Sought here is a crystal among 13 crystals that contain scandium with a maximum zone-centre phonon frequency without LO shift of 647.1 cm⁻¹, within 10.0 cm⁻¹. Values come from r2SCAN in the unnamed code, one candidate at a time. From earlier calculations, each candidate has a known volume per atom:

```
candidate   structure  volume per atom (Å³)
LiScO2       P4_12_12                 12.85
Sc3AlGaN5          Cm                 10.43
Sc3GaN4        P4/mmm                 10.96
Y2ScCu3O6        C2/m                 14.41
ScGaCu2S4       I-42m                 19.67
Sc2InN3          C2/c                 11.81
ScAl2In3N6       P31m                 13.53
ScRh3C          Pm-3m                 13.48
Sc2Ge        P6_3/mmc                 19.53
Sc3AlIn2N6       P31m                 13.90
Sc3Ga2N5       I4/mmm                 10.70
Sc2AlIn2N5       C2/m                 11.31
Sc3In2N5       I4/mmm                 11.91
```

For crystals that contain scandium, a larger volume per atom has mostly gone with a lower maximum zone-centre phonon frequency without LO shift in earlier results. The choice is guided by that.

1. Starting with ScRh3C gives 392.4 cm⁻¹.
2. That is too low, so a crystal with a smaller volume per atom is next: Sc3AlGaN5, whose volume per atom is 10.43 Å³. It gives 720.5 cm⁻¹.
3. Linear estimate: a volume per atom near 11.11 Å³. The closest remaining candidate is Sc3GaN4 at 10.96 Å³, which yields 707.3 cm⁻¹.
4. Since the result exceeds the target, Sc3In2N5 follows, with a larger volume per atom of 11.91 Å³, and yields 630.9 cm⁻¹.
5. Drawing a straight line through the last two points suggests a volume per atom of roughly 11.71 Å³, so Sc2InN3 (11.81 Å³) is next. It gives 617.3 cm⁻¹.
6. Contrary to the rule of thumb, Sc2InN3 takes the result away from the target, showing that volume per atom is not the whole story. Searching continues. Since the result falls short of the target, Sc2AlIn2N5 follows, with a smaller volume per atom of 11.31 Å³, and yields 646.2 cm⁻¹.

With a result matching 647.1 cm⁻¹, this crystal is the one looked for. It took six runs.